To find the strain along [010] under uniaxial stress at which Y3TaO7 (C222_1) has an effective hole mass of 1.936 mₑ, within 0.009 mₑ, a series of optB88-vdW calculations was run in CP2K 2026.2. Before these calculations, all structures were relaxed with PBEsol. Runs can be performed at -2, -1, 0, +1 and +2 %, and at no settings in between.

At 0 %, the first calculation gives a value of 1.873 mₑ.

The first value lies below the target, but with only one point the direction is unclear. A second run at +2 % gives 1.829 mₑ.

According to a straight line through the previous two runs, the target lies at about -2.9 %. At -2 %, the setting closest to this, the calculation gives 1.954 mₑ.

A straight line through the last two runs reaches the target at about -1.4 %. The nearest available setting is -1 %, which gives 1.907 mₑ.

Both neighbouring settings, -2 % and -1 %, miss the tolerance, although the target of 1.936 mₑ lies between their results. The search therefore reports -2 % as the closest, with 1.954 mₑ. Interpolating linearly between the two results gives an estimate of about -1.6 %.